Among crystals of space group Imm2 that contain arsenic: finding a crystal with a given bulk modulus

Among 14 crystals of space group Imm2 that contain arsenic, we looked for one with a bulk modulus of 39.0 GPa, within 1.0 GPa. The bulk modulus was calculated with PBE in the unnamed plane-wave code, candidate by candidate. The table shows the mean nearest-neighbour distance of the candidates, as found in earlier calculations.

```
candidate	mean nearest-neighbour distance (Å)
Al2GaSb2As	2.56
Al2GaAsN2	2.02
AlGaInAs3	2.52
In5Sb4As	2.80
In3As2P	2.62
Ga5AsP4	2.39
In5AsP4	2.59
AlIn2SbAs2	2.63
AlIn2As2N	2.35
AlIn2As2P	2.54
GaIn2As2N	2.29
Al5AsP4	2.39
Al2GaAsP2	2.40
Al3As2P	2.42
```

Among crystals of space group Imm2 that contain arsenic, a larger mean nearest-neighbour distance had mostly gone with a lower bulk modulus in earlier results. We used this to choose.

The first candidate was In3As2P. Its bulk modulus came out as 51.9 GPa. Too high. The next candidate needed a larger mean nearest-neighbour distance. In5Sb4As had 2.80 Å and gave 38.5 GPa. This was the crystal we were looking for. The search stopped.